Among 11 rhodium vacancies, one with a defect formation energy of 2.34 eV, within 0.08 eV, is sought. Calculations use MACE-MPA-0 in MACE, one candidate per run. Candidate outward shifts of the neighbours from earlier calculations are tabulated below.

\begin{tabular}{lrrr}
\hline
candidate & crystal structure & defect & mean outward shift of neighbours (Å) \\
\hline
Al3NiPtRh & P4mm & Rh vacancy, cell of 23 atoms & -0.06 \\
LaRh3B2 & P6/mmm & Rh vacancy, cell of 35 atoms & 0.02 \\
Rh3Si2 & P-3m1 & Rh vacancy (11-fold site), cell of 29 atoms & -0.04 \\
LaLuRh6B4 & P6/mmm & Rh vacancy, cell of 35 atoms & -0.02 \\
Pt5Rh3 & I4/mmm & Rh vacancy (next to 10 Pt and 2 Rh), cell of 31 atoms & -0.04 \\
RhB & NiAs type & Rh vacancy, cell of 31 atoms & 0.07 \\
Al4NiRhRu2 & Pmm2 & Rh vacancy, cell of 31 atoms & -0.03 \\
Rh & fcc & Rh vacancy, cell of 26 atoms & -0.02 \\
Al2Rh & P4/mmm & Rh vacancy, cell of 23 atoms & -0.04 \\
Al2RhRu & P4/mmm & Rh vacancy, cell of 31 atoms & -0.04 \\
Rh3IrO8 & C2/m & Rh vacancy (site 2 of 2), cell of 23 atoms & 0.15 \\
\hline
\end{tabular}

Earlier results for rhodium vacancies show that a larger outward shift of the neighbours mostly goes with a higher defect formation energy. This guides the choice among rhodium vacancies. The first candidate is the Rh vacancy in LaLuRh6B4, with a defect formation energy of 2.82 eV. To bring the value down, a crystal with a smaller outward shift of the neighbours is taken: the Rh vacancy in Rh3Si2, at -0.04 Å. Its result is 1.01 eV. From a straight line through the two latest results, the target corresponds to an outward shift of the neighbours of about -0.03 Å. The next candidate is the Rh vacancy in Al4NiRhRu2, at -0.03 Å, with a result of 2.30 eV. This crystal meets the target of 2.34 eV within tolerance. The search ends after three runs.